Using PBE in FLEUR, I searched for the biaxial strain in the (11-20) plane at which CoIr (R-3m) has a maximum atomic spin moment of 1.43 μB, within 0.01 μB. I had relaxed the crystal structures with PBEsol before these calculations. Only the settings -2.4, -1.6, -0.8 and 0 % are open to calculation here.

I started at 0 %, which gives 1.50 μB. The first run was at an extreme setting and gave a value that was too high. Only settings on one side of it remain, so I continued with −0.8 %, which gives 1.46 μB. Drawing a straight line through the last two points puts the target at about −1.40 %. At −1.6 %, the closest available setting, the result is 1.43 μB. This is within the tolerance, so I ended the search here.